To find which of 14 films that contain gallium reaches an electron affinity of 4.026 eV within 0.040 eV, the candidates are calculated in turn with HSE06@PBE in GPAW. The calculations start from structures that were relaxed earlier with r2SCAN. Previous calculations have determined the band gap of each candidate. These values are collected in the table below.

```
candidate        crystal structure    film  band gap (eV)
AlGa4P5(100)                  Imm2   7.8 Å           2.01
GaIn2AsP2(010)                Imm2   6.1 Å           1.09
GaAlSb2(010)                Pmc2_1  22.5 Å           1.09
GaBN2(11-20)                  P3m1   4.3 Å           2.77
GaAlP2(11-20)                 P3m1   9.6 Å           2.41
Al2GaN3(11-20)               P-3m1   8.7 Å           1.71
Ga3InAs2P2(010)                 Cm   6.0 Å           1.02
AlGa2As3(100)                 Imm2  10.0 Å           1.40
Al4GaP5(100)                  Imm2   5.8 Å           1.15
AlGa4As5(010)                   Cm   8.1 Å           1.72
Ga2InAs2P(100)                Imm2   6.1 Å           1.07
Al2GaAs2P(010)                Imm2  11.9 Å           1.78
Ga3Sb2P(010)                  Imm2  18.7 Å           0.82
Ga5P4N(100)                   Imm2   7.4 Å           2.35
```

The choice of candidates is guided by earlier results for films that contain gallium: there, a larger band gap mostly comes with a smaller electron affinity.

The search begins with Ga3InAs2P2(010), which gives 4.548 eV. The result is above the target. The search therefore moves to a crystal with a larger band gap, Al2GaAs2P(010) (1.78 eV), which gives 3.891 eV. The last two results, joined by a straight line, meet the target at a band gap of about 1.62 eV. Of the remaining crystals, Al2GaN3(11-20) (1.71 eV) is closest. It gives 3.815 eV. The value for Al2GaN3(11-20) went in the wrong direction, despite what the band gap suggested. The band gap alone does not fix the result, so the search carries on. To bring the value up, the next candidate should have a smaller band gap. The choice is AlGa2As3(100), at 1.40 eV, which gives 4.043 eV. That meets the target of 4.026 eV within the tolerance, and the search stops after four runs.